# Searching crystals that contain silicon for a target effective hole mass

Which of 15 crystals that contain silicon has an effective hole mass of 2.77 mₑ, within 0.10 mₑ? We calculate the effective hole mass one candidate at a time with PBE in ABINIT.

Here is the band gap of each candidate, as found in earlier calculations.

| candidate | structure | band gap (eV) |
|---|---|---|
| Si3GeC4 | P3m1 | 1.20 |
| Zr2SiGeO8 | Cmm2 | 2.49 |
| MgZnSiGeO6 | R3 | 3.53 |
| Si5GeC6 | P3m1 | 1.76 |
| Mg4SiGeO8 | P3m1 | 3.83 |
| SiGe | P-6m2 | 0.32 |
| Si2As2O | Cmc2_1 | 1.24 |
| TiSiSN2 | Cm | 1.31 |
| Zr2HfSiO8 | Cmm2 | 2.58 |
| HfTiSiGeO8 | I-4m2 | 2.74 |
| BaSc2Si2 | P4mm | 0.60 |
| Ti2SiSnO8 | I-4m2 | 2.30 |
| Na2AlInSi4O12 | C2 | 4.25 |
| ZrSi2O6 | C2 | 5.18 |
| YNbSi2O8 | I-4m2 | 2.63 |

For crystals that contain silicon, earlier results suggest a simple guide: a larger band gap usually comes with a larger effective hole mass.

For YNbSi2O8, the first candidate, we obtain 2.52 mₑ.

With the result below the target, the next choice is HfTiSiGeO8, which has a larger band gap of 2.74 eV. Its result is 2.27 mₑ.

Against expectation, HfTiSiGeO8 ends up further from the target. The band gap is only part of the picture, and the search continues. We need to go up, so we try a larger band gap: MgZnSiGeO6 at 3.53 eV, which gives 2.83 mₑ.

This is close enough, so the search ends with this crystal after three runs.